# Finding the biaxial strain in the (001) plane that gives Ba2HfTe4 (I4/mmm) the mean nearest-neighbour distance I want

The question is at which biaxial strain in the (001) plane the mean nearest-neighbour distance of Ba2HfTe4 (I4/mmm) reaches 2.9718 Å, within 0.0008 Å, and PBEsol calculations in Quantum ESPRESSO 7.5 are used to find it. Runs are only possible at 0, +0.8, +1.6 and +2.4 %, so the answer has to come from one of those settings.

The search begins at +1.6 %, which gives 2.9670 Å. Because stretching a crystal usually moves its atoms apart, a result that is too low points toward +2.4 %. Running that setting gives 2.9723 Å.

The result is within the tolerance, which ends the search after two runs. Between the runs, an interpolation puts the exact value of 2.9718 Å at roughly +2.325 %.